**Search for a wanted volume per atom among crystals of three elements**

Which of 9 crystals of three elements has a volume per atom of 18.20 Å³, within 0.80 Å³? To answer this, the volume per atom is calculated with PBEsol+D3(BJ) in Quantum ESPRESSO for one candidate after another.

Each candidate's mean atomic mass is already available and is shown in the table below.

```
candidate         structure  mean atomic mass (u)
Cd4Te3Se               Pmm2                113.93
Mg3ZnSe4              Pm-3m                 56.77
GaAlN2                P-4m2                 31.18
AuSi2P3                Imm2                 57.68
SrGeO3     cubic perovskite                 41.65
Zn4Te3Se               Pmm2                 90.41
Mg4Te3Se               Pmm2                 69.87
GaAlSb2               P-4m2                 85.06
CaCuO2               P4/mmm                 33.91
```

For crystals of three elements, earlier results indicate that the volume per atom is mostly larger where the mean atomic mass is higher. The choice of candidates follows this trend.

We start with GaAlN2, which gives 10.75 Å³. Since the value is too low, the next choice is Mg3ZnSe4, with a higher mean atomic mass of 56.77 u. The result is 18.95 Å³. This crystal meets the requirement, and the search ends here.